### Screening crystals of space group Pm for a target minimum optical phonon frequency

Among 14 crystals of space group Pm, the aim is a minimum optical phonon frequency of 69 cm⁻¹ within 1 cm⁻¹. Candidates are calculated one after another with MACE-MPA-0 in MACE 0.3.16.

Listed below is the bulk modulus for each candidate, as found in earlier calculations.

| candidate | bulk modulus (GPa) |
|---|---|
| Zn3Ag3GeSn | 55.92 |
| Si5Ge5Sn2 | 72.11 |
| HfNb2NiSi4 | 183.65 |
| Ni5Pd3Si8 | 156.96 |
| V3Mn3Sn2 | 96.74 |
| MnCo2Pd5 | 153.58 |
| NiPd3Ge4 | 114.76 |
| Nb3PtSi4 | 171.07 |
| Al2Ga2Sb3As | 53.05 |
| Fe4CoNi4Pt | 183.10 |
| AlGa7Sb2P6 | 69.13 |
| Mn3Ni3Sn2 | 105.22 |
| Cu2AgPd3Sn2 | 104.41 |
| BaSrAl2As2 | 43.23 |

Guiding the choice is a trend seen in earlier results for crystals of space group Pm: a higher bulk modulus mostly goes with a higher minimum optical phonon frequency. For Si5Ge5Sn2, the first candidate, the result is 61 cm⁻¹. This is too low, so a crystal with a higher bulk modulus comes next: V3Mn3Sn2, whose bulk modulus is 96.74 GPa. It gives 68 cm⁻¹. Since the result falls within the tolerance of the target, this crystal is the answer and the search ends.